### Finding the biaxial strain in its plane that gives ZrHfS4 (single layer) a target ionisation energy

Calculations with r2SCAN, done in GPAW 26.7.0, are used to find the biaxial strain in its plane at which the ionisation energy of ZrHfS4 (single layer) comes to 6.872 eV, within a tolerance of 0.020 eV. For reference, the available settings are -3, -1.5, 0, +1.5 and +3 %, and no others.

The first run, at 0 %, gives 6.774 eV. The first value falls short of the target. A second run at -1.5 % shows the direction of change and gives 6.659 eV. A linear estimate from the last two runs puts the target near +1.3 %. The closest setting that can be used is +1.5 %, and it gives 6.871 eV. With this, the target of 6.872 eV is reached within the tolerance, and no further runs are needed.